Using PBEsol in the unnamed plane-wave code, I searched for the pressure at which Ti4Al3CoCu8 (P4/mmm) has a volume per atom of 12.20 Å³, within 0.06 Å³. Runs were only possible at 0, 4, 8, 12 and 16 GPa, so the answer is limited to those points.

At 0 GPa, the first calculation comes out at 13.11 Å³. So far the result is too high, and pressure lowers the volume per atom. That points to 8 GPa, and running it gave 12.47 Å³. Based on a straight line through the previous two runs, about 11.4 GPa should do it. Running at 12 GPa, the nearest option, gives 12.21 Å³. Close enough: the result is within tolerance, and three runs were needed in total.